### Setting the formation energy of YAlNi (P-62m) by varying the share of Ni replaced by Pd

The target is a formation energy of −0.7301 eV/atom for YAlNi (P-62m), with a tolerance of 0.0100 eV/atom. The setting to be varied is the share of Ni replaced by Pd. All runs use LDA in SIESTA. Calculations are available only at the following settings: 0, 33.3, 66.7 and 100 %.

We begin at 0 %. The result is −0.6327 eV/atom. The value from the first run is too high. That run used the outermost setting, so nothing lies further in that direction. We therefore turn to 66.7 %, and obtain −0.8019 eV/atom. On a linear estimate, the target lies at about 38 %. The nearest setting we can use is 33.3 %. There the value is −0.7316 eV/atom. The target of −0.7301 eV/atom is thus met. The search required three runs.